In this section, 10 crystals of space group I-4 were searched for one with a minimum direct gap of 1.50 eV to within 0.06 eV. The runs were made one after another with PBEsol in SIESTA 5.4.2.

Earlier calculations had already given the formation energy for every candidate. These values are collected below.

```
candidate	formation energy (eV/atom)
SiSnPb2P4	0.08
Ga2HgTe4	-0.31
BiPS4	-0.36
GaAuSnS4	-0.39
HfSi5N8	-1.31
SiGeSn2O8	-1.83
ZnAlGaSe4	-0.70
Ga2CdTe4	-0.32
LiGaSnS4	-0.77
GaInCu2S4	-0.61
```

For crystals of space group I-4, earlier work had found that the minimum direct gap tended to be smaller when the formation energy was higher. This served as a guide in choosing candidates. For GaInCu2S4, the first candidate, the minimum direct gap was 0.60 eV. Since the result was too low, the search moved to HfSi5N8, a crystal with a lower formation energy of -1.31 eV/atom. Its value was 3.36 eV. A straight line through the last two results put the target at a formation energy of about -0.84 eV/atom. Of the candidates left, LiGaSnS4 came nearest, at -0.77 eV/atom, and it gave 2.22 eV. The result exceeded the target, and a candidate with a higher formation energy was chosen, ZnAlGaSe4 at -0.70 eV/atom. This gave 2.05 eV. At this stage the search was ended, having found no crystal that met the requirement. The guiding rule, applied to the results so far, called for a formation energy between -0.70 eV/atom and -0.61 eV/atom. The untried candidates were examined and none lay within those bounds. ZnAlGaSe4 had given the nearest result, with 2.05 eV.